### The pressure needed for a chosen basal-plane Drude plasma energy in VNi3 (I4/mmm)

The question is at which pressure the basal-plane Drude plasma energy of VNi3 (I4/mmm) reaches 3.959 eV, within 0.020 eV. We answer it with PBE calculations in VASP 6.6.1. Any run has to use one of 0, 4, 8 and 16 GPa. Settings in between are not available.

At 0 GPa the result is 3.801 eV. The first run used a setting at the end of the range. Its result was too low. Only settings on one side remain. The next run uses 4 GPa. It gives 3.853 eV. From the last two runs, a straight line gives about 12.2 GPa. Closest available is 16 GPa, which gives 3.992 eV. Since 4 GPa and 16 GPa bracket the target, the next run is at 8 GPa, between them: 3.903 eV. Between 8 GPa and 16 GPa, which are neighbours, the result passes through 3.959 eV. Still, neither run is within the tolerance. We report 16 GPa as the closest, at 3.992 eV. A straight line between the two points gives about 13.0 GPa for the target.